Among 11 crystals of four elements, I want one whose effective hole mass is 0.616 mₑ, within 0.050 mₑ. I run LDA in VASP 6.6.1, one candidate after another. All structures had been relaxed with PBE first. Earlier calculations give the band gap of each candidate:

| candidate | band gap (eV) |
|---|---|
| Ga4Te2SeS (Pm) | 0.68 |
| BaHfAl2O6 (R32) | 2.98 |
| K2SnPbCl6 (P4/mmm) | 1.20 |
| Zn2CdSe2S (Cm) | 0.74 |
| Sc2Ga3InN6 (P3m1) | 0.51 |
| TiSiN2O (Cm) | 1.94 |
| HfSiN2O (Cm) | 2.92 |
| ZrSiN2O (Cm) | 2.62 |
| SrAg4PbO4 (C2) | 1.74 |
| Al2GaIn3N6 (C2/m) | 0.97 |
| Al2Ga2InAs5 (Cm) | 0.36 |

My choice follows earlier results for crystals of four elements, in which the effective hole mass is mostly larger where the band gap is larger. SrAg4PbO4 comes first. It gives 1.393 mₑ. That is above the target. Next is Sc2Ga3InN6, with a smaller band gap of 0.51 eV. Result: 0.608 mₑ. This crystal meets the target. Done after two runs.